Using VASP 6.6.1 and PBEsol, a series of runs was performed on KSbS2 (C2/c) to locate the biaxial strain in the (001) plane at which its strain normal to the plane equals 0.354 % within 0.070 %. Calculations are available only at -2, -1, +1 and +2 %.

Starting at +2 %, the calculation returns -0.672 %.
The result up to this point is too low. Given that a crystal that is stretched in a plane usually gets thinner across it, the setting +1 % is taken next, and it gives -0.339 %.
From a linear estimate based on the last two runs, about -1.1 % is expected to give the target. The calculation is therefore run at -1 % and returns 0.372 %.
This agrees with the target of 0.354 % within the tolerance, and the search ends after three runs.

All of the runs discussed so far are collected in the table below, in chronological order.

```
strain (%)  normal strain (%)
2                      -0.672
1                      -0.339
-1                      0.372
```